## Which pressure brings the lattice parameter c of NiRuGe2 (P2_1) to a set value

The question is which pressure gives NiRuGe2 (P2_1) a lattice parameter c of 4.7259 Å, to within 0.0060 Å, and it is answered by PBE calculations in the unnamed code. Calculations are available only at 0, 4, 8 and 12 GPa, so the answer has to be chosen from among these settings.

A first calculation at 0 GPa yields 4.8109 Å. The result up to now is too high. It is known that pressure usually shortens the lattice parameters, so the setting should be changed in that sense, and we therefore try 4 GPa, obtaining 4.7668 Å. A linear estimate based on the last two runs gives about 7.7 GPa. The nearest possible setting, 8 GPa, yields 4.7300 Å. The result agrees with 4.7259 Å to within the tolerance, and no further runs are needed.

Taken together, the runs described so far are these, listed in the order in which they were performed:

```
pressure (GPa)   c (Å)
0               4.8109
4               4.7668
8               4.7300
```